**Searching crystals that contain beryllium for a target elastic constant C13**

This search asks which of 8 crystals that contain beryllium has an elastic constant C13 of 46.5 GPa, within 2.0 GPa. We calculate the elastic constant C13 with PET-OMat-S+D3(BJ) in UPET, one candidate at a time.

From earlier calculations, the volume per atom of every candidate is known:

```
candidate   structure  volume per atom (Å³)
Be2BiI           P3m1                  25.2
Be2SbI           P3m1                  23.9
ZnBe3Te2S2        R3m                  19.2
Zn2BeS3           R3m                  17.6
Be2PI            P3m1                  19.6
Be2AsI           P3m1                  20.8
BaBeS2           P3m1                  24.9
Zn2BeS3          P3m1                  17.6
```

This trend holds for crystals that contain beryllium in earlier results: as the volume per atom gets larger, the elastic constant C13 mostly gets lower. It guides which candidate comes next.

BaBeS2 comes first and gives an elastic constant C13 of 32.4 GPa.

Too low, so we choose Be2SbI, whose volume per atom is smaller at 23.9 Å³. Its result is 3.2 GPa.

Contrary to the rule of thumb, Be2SbI moves the result away from the target, so the volume per atom does not tell the whole story. To raise the value, the next candidate is Zn2BeS3 (R3m), with a smaller volume per atom of 17.6 Å³. It gives 44.8 GPa.

This crystal meets the target, and the search ends.